The target is an ionisation energy of 3.1 eV within 0.1 eV. Candidates are 14 films with (10-10) faces, calculated successively with r2SCAN in VASP.

Earlier calculations give the band gap of each candidate:

```
candidate          crystal structure              film  band gap (eV)
ZrSiC2(10-10)                 P6_3mc             5.7 Å           0.17
GaP(10-10)                  wurtzite            13.3 Å           1.59
ZnS(10-10)                  wurtzite             9.8 Å           2.84
GeSn(10-10)                 wurtzite  11.2 Å, H-capped           0.68
ScGaN2(10-10)                   R-3m             4.5 Å           0.22
MgCd5SeS5(10-10)                P31m            12.4 Å           2.27
Ga6SbAs5(10-10)                 P31m             6.1 Å           0.95
CsICl2(10-10)                   R-3m             3.6 Å           3.24
SiGe(10-10)                   P6_3mc  13.6 Å, H-capped           0.83
Na3P(10-10)                 P6_3/mmc             4.3 Å           0.22
NaLaTe2(10-10)                  R-3m             4.0 Å           0.95
CdS(10-10)                 NiAs type             6.6 Å           1.25
Cs2ScCoBr6(10-10)              P-3m1            13.1 Å           1.19
ZnTe(10-10)                   P6_3mc            11.1 Å           1.75
```

Among films with (10-10) faces, a larger band gap has mostly gone with a higher ionisation energy in earlier results, and this guides the search.

The calculation begins with GeSn(10-10) and yields 4.5 eV. The result exceeds the target. Next is ZrSiC2(10-10), with a smaller band gap of 0.17 eV, which yields 2.9 eV. Too low. A larger band gap is needed, so ScGaN2(10-10) (band gap 0.22 eV) is calculated, giving 3.0 eV. This crystal is the one sought, and the search ends.